**A search among crystals that contain carbon for a chosen formation energy**

In this section I look among 11 crystals that contain carbon for one whose formation energy is 0.35 eV/atom, to within 0.06 eV/atom. Each candidate was calculated in turn with PBE+D3(BJ), using CP2K. From earlier calculations, the mean nearest-neighbour distance of each candidate is already known. I list these values in the following table.

| candidate | structure | mean nearest-neighbour distance (Å) |
|---|---|---|
| Si2GeC | R3m | 2.04 |
| GeSn14C | F-43m | 2.63 |
| In2CS | P3m1 | 2.29 |
| SiC | R3m | 1.88 |
| Si2SnC | Pmn2_1 | 2.07 |
| GeSnCS | R3m | 2.22 |
| P2C | Pa-3 | 2.15 |
| Si4GeC3 | P-4m2 | 1.95 |
| PbCO4 | I4_1md | 1.61 |
| Si5SnC6 | P31m | 1.90 |
| LiAlH2CO5 | Imma | 1.32 |

Earlier results for crystals that contain carbon show that those with a larger mean nearest-neighbour distance mostly have a higher formation energy. I use this to guide the choice of the next candidate.

I began with PbCO4, for which the formation energy comes out as -0.81 eV/atom.

Too low. The next choice is therefore Si2SnC, with a larger mean nearest-neighbour distance of 2.07 Å. Its result is 0.35 eV/atom.

I thus arrive at Si2SnC, whose value of 0.35 eV/atom meets the target of 0.35 eV/atom.